### Matching a required product of resistivity and mean free path within crystals that contain magnesium

Among 8 crystals that contain magnesium, one with a product of resistivity and mean free path of 9.967 ×10⁻¹⁶ Ω m² (tolerance 0.400 ×10⁻¹⁶ Ω m²) is sought. The product of resistivity and mean free path is calculated candidate by candidate using r2SCAN in the unnamed plane-wave code. Each candidate's volume per atom is already known from earlier work and is given in the table below.

```json
[
  {"candidate": "MgPt2W (P4/mmm)", "volume per atom (Å³)": 15.437},
  {"candidate": "MgPd3 (I4/mmm)", "volume per atom (Å³)": 15.235},
  {"candidate": "MgZn2Cu (P4/mmm)", "volume per atom (Å³)": 14.634},
  {"candidate": "MgZr2Ti (P4/mmm)", "volume per atom (Å³)": 21.638},
  {"candidate": "MgCuSn (half-Heusler)", "volume per atom (Å³)": 19.658},
  {"candidate": "Y3Mg2Sn (P-3m1)", "volume per atom (Å³)": 26.755},
  {"candidate": "CaMg3 (Fm-3m)", "volume per atom (Å³)": 25.983},
  {"candidate": "Ba3MgO (Pm-3m)", "volume per atom (Å³)": 35.007}
]
```

The choice is guided by earlier results for crystals that contain magnesium: in these, the product of resistivity and mean free path is mostly larger where the volume per atom is larger. First, MgPd3 is calculated: 17.407 ×10⁻¹⁶ Ω m². The value is above the target. The next candidate has a smaller volume per atom: MgZn2Cu, at 14.634 Å³, which gives 10.125 ×10⁻¹⁶ Ω m². That matches the target of 9.967 ×10⁻¹⁶ Ω m², and the search stops after two runs.